The aim is to find the share of Hf replaced by Zr at which HfO2 (Pca2_1) has a lattice parameter c of 5.131 Å, within 0.004 Å. Method: MACE-MPA-0 in MACE. The search is limited to 0, 25, 50, 75 and 100 %, as runs at other settings are not possible.

First run: 75 %, result 5.154 Å.

Too high. One point gives no direction, so the next run is at 100 %, with 5.174 Å.

A straight line through the last two runs reaches the target at about 46 %. The nearest available setting is 50 %, which gives 5.130 Å.

Close enough to the target. Search finished after three runs.